Searching crystals of three elements for a crystal with a wanted minimum direct gap

We search 16 crystals of three elements for one with a minimum direct gap of 3.346 eV (to within 0.100 eV), calculating candidates one by one with HSE06@PBE in GPAW 26.7.0. We used structures previously relaxed at the PBE level.

The table below gives the known mean atomic mass of every candidate.

| candidate | structure | mean atomic mass (u) |
|---|---|---|
| La2PbS4 | I-42d | 87.61 |
| NaInO2 | R-3m | 42.45 |
| SiGe3O8 | P2 | 31.16 |
| MgCdO2 | P4/mmm | 42.18 |
| Zr3HfSe8 | P-4m2 | 90.33 |
| Hf5SiN8 | F-43m | 73.76 |
| ZnBeSe2 | P3m1 | 58.08 |
| BaAgF3 | cubic perovskite | 60.44 |
| MgZrF6 | Fm-3m | 28.69 |
| Li2CS3 | C2/m | 20.35 |
| NaBiO2 | P2_1/m | 65.99 |
| Rb2PtBr6 | Fm-3m | 93.94 |
| BaSiN2 | Cmce | 48.36 |
| NaGaO2 | P6_3/mmc | 31.18 |
| AlBN2 | P-4m2 | 16.45 |
| BaAg2Se2 | I4/mmm | 102.20 |

We are guided by a trend from earlier results for crystals of three elements: a higher mean atomic mass mostly comes with a smaller minimum direct gap.

We start with BaAg2Se2, which gives 1.407 eV. Since the value falls short, we try Hf5SiN8, whose mean atomic mass is lower at 73.76 u. It gives 2.280 eV. Fitting a straight line to the last two results gives a mean atomic mass near 39.03 u. Running MgCdO2, at 42.18 u, yields 3.413 eV. That matches the target of 3.346 eV, so this is the crystal sought.